# Finding the share of In replaced by Al at which GaIn2Sb2P (I-4m2) reaches a target lattice parameter a

We want the share of In replaced by Al at which GaIn2Sb2P (I-4m2) has a lattice parameter a of 4.3294 Å. A tolerance of 0.0090 Å is allowed. The runs use r2SCAN in the unnamed code. Runs are possible only at 0, 25, 50, 75 and 100 %.

First run: 100 %. Result: 4.1940 Å.

As the first run was made at an end of the range and fell short, there is just one direction left to explore. Trying 50 % gives 4.2871 Å.

The last two runs define a straight line. It meets the target at roughly 27 %. At 25 %, the nearest setting, we get 4.3309 Å.

The result lies within the tolerance, so the search is over.